## YAlO3 (cubic perovskite): finding the pressure that gives a chosen mean nearest-neighbour distance

Which pressure brings the mean nearest-neighbour distance of YAlO3 (cubic perovskite) to 1.954 Å, within 0.003 Å? Calculations with r2SCAN, carried out in VASP, settle this. Calculations can be run only at the settings 0, 5, 10, 15 and 20 GPa.

The search starts at 0 GPa, where the value is 1.992 Å.

The value so far is too high. It is known that pressure usually brings the atoms closer together. The next setting is therefore 5 GPa, on the side this points to. It gives 1.978 Å.

By a linear estimate, the target lies at about 13.6 GPa. The closest setting we can use is 15 GPa, which gives 1.954 Å.

This meets the target of 1.954 Å within the tolerance. The search stops after three runs.

All of these runs are collected in the following table. They appear in the order in which they were carried out.

```
pressure (GPa)  mean nearest-neighbour distance (Å)
0                                             1.992
5                                             1.978
15                                            1.954
```